Which of 10 films with (010) faces has a surface energy of 0.47 J/m², within 0.04 J/m²? The surface energy is calculated for one candidate at a time with PBE+D3 in CP2K.

For each candidate, the mean nearest-neighbour distance from earlier calculations is as follows.

```
candidate,crystal structure,film,mean nearest-neighbour distance (Å)
CuAuSn2(010),Pnnm,10.9 Å,2.677
GaIn2Sb2As(010),Imm2,13.5 Å,2.662
ZnCd3O4(010),C2/m,4.9 Å,2.050
In3Sb2As(010),Imm2,13.8 Å,2.737
MgAl2Cu(010),Cmcm,4.6 Å,2.564
Li2AgBr3(010),C2/m,18.0 Å,2.693
GeSnO4(010),Cmmm,6.6 Å,1.947
SrCO3(010),Pnma,10.3 Å,1.542
ZnHg2Te3(010),Imm2,6.9 Å,2.728
Hg3SeS2(010),Cm,19.0 Å,2.555
```

In earlier results for films with (010) faces, those with a larger mean nearest-neighbour distance mostly showed a lower surface energy. Candidates are chosen with this in mind. GeSnO4(010) is taken first and gives 1.05 J/m². The value is too high. MgAl2Cu(010) is calculated next, because its mean nearest-neighbour distance of 2.564 Å is larger. The result is 1.35 J/m². The result for MgAl2Cu(010) moved away from the target, against the rule of thumb, so mean nearest-neighbour distance is not the only factor. To lower the result, ZnHg2Te3(010), with a larger mean nearest-neighbour distance of 2.728 Å, is calculated next: 0.29 J/m². A straight line through the last two results puts the target at a mean nearest-neighbour distance of about 2.700 Å. Of those left, Li2AgBr3(010) comes nearest (2.693 Å) and gives 0.44 J/m². This crystal is therefore the one sought, and the search ends.